Among 11 crystals of space group I4/mmm that contain silicon, one is wanted with a density of 8.225 g/cm³, give or take 0.200 g/cm³. The density comes from rev-vdW-DF2 calculations in VASP, run for one candidate at a time. Below is the mean atomic mass of each candidate, known beforehand.

```
candidate	mean atomic mass (u)
TaNiSi2	74
SiGe2	58
Ca2SiO4	25
CaCu2Si2	45
LuCu2Si2	72
LaNi2Si2	62
CaSi2	32
WSi2	80
HfSi2	78
Pt2Si	139
LaCu2Si2	64
```

As a guide, earlier results show that crystals of space group I4/mmm that contain silicon with a higher mean atomic mass mostly have a higher density.

1. The first candidate is CaCu2Si2, and its density comes out as 4.599 g/cm³.
2. That is below the target. Next comes HfSi2, with a higher mean atomic mass of 78 u, and it gives 8.086 g/cm³.

The result falls within the tolerance, so this crystal is the answer and no more candidates need checking.